### Screening crystals that contain tin by shear modulus

Our aim is a crystal with a shear modulus of 17.25 GPa, within 3.00 GPa, among 10 crystals that contain tin. We calculate candidates one after the other with GFN1-xTB in tblite. The table shows the volume per atom of every candidate, taken from earlier calculations.

| candidate | structure | volume per atom (Å³) |
|---|---|---|
| Ge3Sn | Fmm2 | 27.3 |
| Si5Sn2Pb | Cm | 25.8 |
| SiSn7 | P-43m | 32.5 |
| Si4Ge5Sn | R3m | 24.0 |
| Si3GeSnC3 | Pmm2 | 13.8 |
| Si2GeSn3 | P3m1 | 27.7 |
| Si5Sn | Amm2 | 23.4 |
| Si10GeSn4C | Pm | 21.8 |
| GeSnC14 | P-4m2 | 7.3 |
| SiSn | P6_3/mmc | 27.2 |

The search relies on earlier results for crystals that contain tin, in which a larger volume per atom mostly comes with a lower shear modulus.

For Si10GeSn4C, the first candidate, we get 30.36 GPa.

The result is too high, so we move to a crystal with a larger volume per atom: Si5Sn, with 23.4 Å³. It gives 33.95 GPa.

For Si5Sn, the value moves the wrong way despite its volume per atom. So volume per atom is not the only factor, and the search continues. We are above the target and move to a larger volume per atom: Si5Sn2Pb, at 25.8 Å³, yields 20.84 GPa.

The linear estimate through the last two points is a volume per atom of 26.5 Å³. The nearest candidate still open is SiSn, with 27.2 Å³. The result is 20.81 GPa.

The last value lies above the target, so the next candidate needs a larger volume per atom. We choose Ge3Sn (27.3 Å³), which gives 19.90 GPa.

The result identifies this crystal as the one sought, which completes the search.